The question here is at which number of layers the band gap of CdCl2 (R-3m) reaches 4.69 eV, within 0.02 eV. We answer it with r2SCAN+D3(BJ) calculations in VASP. Runs can be done at 1, 2, 3 and 5 layers, but not at any setting in between or beyond.

Our starting point is 2 layers, which gives 4.46 eV. We are below the target, and with only one run we cannot say which way to go. Trying 3 layers gives 4.36 eV. This took us further from the target, so we switch sides and run at 1 layer. The result is 4.68 eV. That is close enough to the target of 4.69 eV, so the search ends after three runs.